This workflow searches for the strain along [001] under uniaxial stress that brings the mean nearest-neighbour distance of Si3Ge3Sn2 (Cm) to 2.473 Å (tolerance 0.001 Å). Each run is an r2SCAN+rVV10 calculation in VASP 6.6.1. No intermediate settings are available, as runs are limited to -0.8, 0, +0.8 and +1.6 %.

A first calculation at 0 % returns 2.468 Å.

At this point the result is too low. It is known that stretching a crystal usually moves its atoms apart, so the search moves to +0.8 %, obtaining 2.473 Å. This meets the target of 2.473 Å within the tolerance, which concludes the search.